The question was which of 9 crystals that contain lithium has a longitudinal speed of sound of 3.25 km/s, within 0.10 km/s. I calculated the longitudinal speed of sound one candidate at a time with SevenNet-l3i5+D3(BJ) in SevenNet. Earlier calculations already give the mean nearest-neighbour distance of every candidate, listed below.

| candidate | structure | mean nearest-neighbour distance (Å) |
|---|---|---|
| Li2TaNbO6 | R-3 | 1.99 |
| LiZnN | P2_1/c | 1.94 |
| LiCdN | P2_1/c | 2.08 |
| LiCd5O3F5 | R3m | 2.15 |
| KLiTaNbO6 | R3 | 2.01 |
| Li2Ga2SeS3 | C2 | 2.32 |
| Li4Ta3NbO12 | R3 | 1.94 |
| Li2BiCl5 | I4/m | 2.43 |
| KLiNbSbO6 | R3 | 2.06 |

For crystals that contain lithium, previous results suggest that the mean nearest-neighbour distance and the longitudinal speed of sound mostly move in opposite directions. Candidates with a larger mean nearest-neighbour distance should therefore have a lower longitudinal speed of sound, and I chose on that basis. First up was LiZnN, with a result of 5.40 km/s. The value was above the target. Going to a larger mean nearest-neighbour distance meant Li2Ga2SeS3, at 2.32 Å, which gave 4.59 km/s. With the result too high, Li2BiCl5 came next because of its larger mean nearest-neighbour distance (2.43 Å). It gave 3.20 km/s. So the answer is Li2BiCl5, at 3.20 km/s. It took three runs.